Calculations with LAK in VASP 6.6.1 are used to find the biaxial strain in the (001) plane at which the band gap of Ga2InAs3 (I-4m2) comes to 0.934 eV, within 0.010 eV. The crystal structures had been relaxed with PBEsol before these calculations were made. The runs are limited to -1.6, -0.8, 0, +0.8 and +1.6 %, and no other settings can be calculated.

A first run was made at 0 %, giving 0.968 eV. This value is too high, and from a single run the direction of the correction cannot be told, so a second run was made at -1.6 %. It gave 1.031 eV. A linear estimate from the last two runs places the target near +0.86 %. The closest available setting is +0.8 %, where 0.933 eV was obtained. As the target is reached within the tolerance, the search is stopped. Three runs were made in all.